Dependence of the volume per atom of NbAl3 (I4/mmm) on biaxial strain in the (001) plane

The biaxial strain in the (001) plane at which NbAl3 (I4/mmm) attains a volume per atom of 16.403 Å³, within 0.030 Å³, is sought through calculations with PBEsol in CP2K. The computed data cover only the settings 0, +0.75, +1.5 and +2.25 %.

The first run, at 0 %, gives 15.803 Å³. The value so far is too low. Since stretching a crystal usually gives it more volume, the next run uses +0.75 %, which gives 16.001 Å³. A linear estimate places the target at about +2.27 %. The run at the nearest setting, +2.25 %, yields 16.397 Å³. As this lies within the tolerance, no further runs are needed. The search took three runs.